Among 10 sheets that contain hafnium, which one has an ionisation energy of 6.52 eV, within 0.04 eV? To answer this, we calculate the ionisation energy with LDA in SIESTA, one candidate after another. The structures used here come from an earlier relaxation with PBE+D3(BJ).

Earlier calculations give the band gap for every candidate. The following table lists them.

```
candidate                     form  band gap (eV)
HfS2                  single layer            1.0
ZrHfSnSe6                 2 layers            0.2
HfSe2      turned 180°, Se over Hf            0.4
Hf3TeSe5              single layer            0.3
Hf2TiSnS8             single layer            0.5
HfSn2Se6                  2 layers            0.2
Zr2HfSe6                  2 layers            0.3
ZrHfSeS5                  2 layers            0.6
ZrHf2S6               single layer            1.0
HfPtSe4                   2 layers            0.4
```

Earlier results suggest a rule that holds for sheets that contain hafnium. Where the band gap is larger, the ionisation energy is mostly higher as well. We follow this rule in choosing candidates. First, Hf3TeSe5 is calculated. Its ionisation energy is 5.45 eV. The result lies below the target. We therefore turn to a crystal with a larger band gap: HfS2, at 1.0 eV. Its value is 6.53 eV. With this result the target is met. The search ends here.